Among 11 crystals that contain hafnium, a crystal with a formation energy of −0.8436 eV/atom (tolerance 0.0600 eV/atom) is sought. Candidates are calculated one after the other with PET-OMAD-S using UPET. The table below lists the candidates together with their volume per atom, as obtained in earlier calculations.

```
candidate           volume per atom (Å³)
HfTiSi2 (P2_1/m)                   15.68
Hf2NbN2 (R3m)                      13.09
Zr3HfN4 (P-6m2)                    11.63
Zr3Hf3WN7 (I4mm)                   11.33
HfTi3Si4 (Pmc2_1)                  15.12
Hf7TaSi8 (Pmmm)                    16.98
Zr5Hf3C2N6 (Pm)                    11.86
ZrHfW2Mo2 (Imm2)                   17.85
Hf4AlN3 (P6_3/mmc)                 13.41
HfSi3C4 (Amm2)                     11.71
HfPt (Cmcm)                        18.27
```

For crystals that contain hafnium, a higher formation energy has mostly been found together with a larger volume per atom in earlier results, and candidates are chosen on this basis.

A first calculation is made for Zr3Hf3WN7, giving −1.6590 eV/atom.

Since the result is too low, a larger volume per atom is required. The candidate HfTiSi2 (15.68 Å³) gives −0.8601 eV/atom.

The target, −0.8436 eV/atom, is met by this crystal, which is therefore the one sought.